The search covered 12 crystals of four elements, and the aim was a maximum zone-centre phonon frequency without LO shift of 458.56 cm⁻¹, within 20.00 cm⁻¹. The maximum zone-centre phonon frequency without LO shift was obtained for each candidate in turn with PET-OMat-S in UPET 0.3.1.

Earlier calculations had already given the volume per atom for every candidate. These values are collected below.

\begin{tabular}{lr}
\hline
candidate & volume per atom (Å³) \\
\hline
TiCoRu3Si10 (R3m) & 15.017 \\
ZrHfGe2O8 (Pmmm) & 11.516 \\
Sc4AlIn2N7 (R3m) & 11.517 \\
Pt2RuMo3Si3 (P3m1) & 16.874 \\
CsLiSnN2 (P-4m2) & 19.816 \\
TiNbAl2Ru4 (R-3m) & 14.500 \\
NiSnP2O8 (C2/m) & 11.679 \\
In8SbAs2P5 (R3m) & 28.396 \\
BeCd5Te4Se2 (P3m1) & 31.835 \\
ZrHf2TiSi4 (Pmmm) & 17.216 \\
CoPt2RuSi4 (Pm) & 14.053 \\
Li4ZnIn2Co (R3m) & 15.954 \\
\hline
\end{tabular}

In choosing among the candidates, use was made of earlier results for crystals of four elements: those with a larger volume per atom had mostly shown a lower maximum zone-centre phonon frequency without LO shift. The first crystal calculated was Li4ZnIn2Co. Its maximum zone-centre phonon frequency without LO shift came out at 374.22 cm⁻¹. Since the result was too low, the search moved to CoPt2RuSi4, a crystal with a smaller volume per atom of 14.053 Å³. Its value was 458.97 cm⁻¹. This crystal matched the target, and the search was complete after two runs.